At which biaxial strain in the (001) plane does the minimum direct gap of Al3AsP2 (C222) come to 1.30 eV, to within 0.01 eV? This question is addressed through PBEsol calculations carried out in GPAW 26.7.0. Only the settings 0, +0.8, +1.6 and +2.4 % are open to calculation in the present work.

The initial run was made at 0 % and produced 1.36 eV. The first run used the setting at one end of the range, and its value came out too high. That leaves only the settings on one side, so +1.6 % is tried next. It gives 1.21 eV. A linear estimate from the last two results places the target at about +0.64 %. The run was made at +0.8 %, the closest setting available, and yielded 1.30 eV. The tolerance is met, and the search is accordingly closed.

The table below gives the complete record of runs, arranged in the order in which they were made.

```
strain (%)	minimum direct gap (eV)
0	1.36
1.6	1.21
0.8	1.30
```